Selecting one of the crystals of four elements by its effective hole mass

Goal: an effective hole mass of 1.25 mₑ, within 0.05 mₑ. Candidates: 15 crystals of four elements. Method: PBE in GPAW 26.7.0, one candidate per run. The crystal structures were relaxed beforehand with r2SCAN. We already know the minimum direct gap of every candidate from earlier calculations. Here they are.

| candidate | minimum direct gap (eV) |
|---|---|
| SnPbI2F2 (P4mm) | 1.849 |
| Zn2Cd3HgTe6 (Cm) | 0.427 |
| CaZrAl2O6 (P4/mmm) | 2.438 |
| ZrSi2GeO8 (C2/m) | 3.031 |
| BeAl2P2S (P-6m2) | 1.069 |
| AlB2PN2 (I-4m2) | 1.318 |
| AlGa2AsP2 (P3m1) | 1.359 |
| SnPbCl2F2 (P4mm) | 3.098 |
| ZnCd5Se5S (Cm) | 0.677 |
| MgBeCd2S4 (P3m1) | 1.730 |
| Ba2TiPbO6 (P4/mmm) | 1.315 |
| Li2AsPS6 (Cm) | 1.759 |
| ScCdS2Cl (P2/m) | 1.165 |
| SnPbBr2F2 (P4mm) | 2.263 |
| GaCdS2Cl (P2/m) | 0.820 |

In crystals of four elements, minimum direct gap and effective hole mass mostly rise together: a larger minimum direct gap goes with a larger effective hole mass. Earlier results show this, and we use it here.

1. For Zn2Cd3HgTe6, the first candidate, the effective hole mass is 0.13 mₑ.
2. Since the result is too low, we choose a crystal with a larger minimum direct gap. This is CaZrAl2O6, at 2.438 eV. Its result is 0.78 mₑ.
3. Too low. We move to a larger minimum direct gap and pick SnPbCl2F2, whose minimum direct gap is 3.098 eV. This gives 1.22 mₑ.

The result is within the tolerance of the target. We have found the crystal.